Target: maximum zone-centre phonon frequency without LO shift of 301 cm⁻¹, tolerance 2 cm⁻¹, among 10 crystals that contain platinum. Maximum zone-centre phonon frequency without LO shift is computed per candidate, using EAM in LAMMPS 22 Jul 2025.

Volume per atom of the candidates, from earlier calculations:

```
candidate   structure  volume per atom (Å³)
Fe3CoNiPt        P3m1                 11.46
Co2PdPt          Pmmm                 12.97
Co2PdPt          C2/m                 13.01
Fe2Ni3Pt3       P-4m2                 12.17
Fe3Co2Pt        P-3m1                 11.47
Fe6Ni5Pt       P4/mmm                 11.55
Fe4Co2NiPt       C2/m                 11.52
CoPd2Pt          P2/m                 13.84
AlPt        CsCl type                 15.42
Fe3Ni4Pt         R-3m                 11.28
```

Earlier results for crystals that contain platinum show that a larger volume per atom mostly comes with a lower maximum zone-centre phonon frequency without LO shift. This guides the choice of candidate.

First candidate: Co2PdPt (Pmmm). Maximum zone-centre phonon frequency without LO shift: 256 cm⁻¹. This lies below the target. A crystal with a smaller volume per atom is tried next: Fe3Ni4Pt, at 11.28 Å³. The result is 302 cm⁻¹. Target met. This crystal ends the search after two runs.